Which of 10 films with (100) faces that contain silver had a work function of 5.0 eV, within 0.1 eV? To find out, we calculated the work function of one candidate at a time, using PBEsol in Quantum ESPRESSO.

Earlier calculations had given us the mean nearest-neighbour distance for each candidate. The table below lists them.

| candidate | crystal structure | film | mean nearest-neighbour distance (Å) |
|---|---|---|---|
| LaCoAgGe2(100) | I-4m2 | 6.3 Å | 2.54 |
| InAgSe2(100) | P4/nmm | 5.9 Å | 2.67 |
| In4CuAg(100) | I422 | 6.8 Å | 2.73 |
| Co3Ag(100) | Pmmn | 6.2 Å | 2.43 |
| CaCoAgAs2(100) | I-4m2 | 6.2 Å | 2.49 |
| NiCu2Ag(100) | I-4m2 | 5.5 Å | 2.53 |
| Ca3AgHg(100) | – | 8 Å, Ag at the surface | 3.00 |
| Cu2AgAuSn2(100) | I4mm | 4.1 Å | 2.57 |
| K2Ag2Au(100) | – | 7 Å, Ag at the surface | 2.94 |
| BaNiAgP2(100) | I-4m2 | 8.2 Å | 2.45 |

Our choice was guided by earlier results for films with (100) faces that contain silver. In those, a larger mean nearest-neighbour distance had mostly come with a smaller work function.

The first candidate was Ca3AgHg(100), and its work function came out as 2.9 eV. The result was below the target. We therefore picked Co3Ag(100), with a smaller mean nearest-neighbour distance of 2.43 Å, and got 5.0 eV. The value lay within the tolerance, so this crystal was the one, and the search was complete after two runs.